Which of 11 crystals of space group P-4m2 has a minimum direct gap of 1.967 eV, within 0.100 eV? We calculate the minimum direct gap one candidate at a time with WC in Elk. All calculations start from structures relaxed with PBE. The following table gives the known mean atomic mass of each candidate.

| candidate | mean atomic mass (u) |
|---|---|
| Zr3HfS8 | 59.05 |
| YTaO4 | 55.64 |
| Al2AsP | 39.96 |
| Zr3HfO8 | 48.35 |
| LuTaO4 | 69.99 |
| SiSnC2 | 42.70 |
| GaAlSb2 | 85.06 |
| LiInTe2 | 94.24 |
| GaAlAs2 | 61.64 |
| Zn2SeS | 60.45 |
| AlInAs2 | 72.91 |

Earlier results for crystals of space group P-4m2 show that those with a higher mean atomic mass mostly have a smaller minimum direct gap, which helps choose where to look next.

The first candidate is GaAlAs2, and its minimum direct gap comes out as 0.738 eV.

That is too low, so a crystal with a lower mean atomic mass is next: SiSnC2, whose mean atomic mass is 42.70 u. It gives 1.962 eV.

This is the crystal we were looking for, so the search stops here.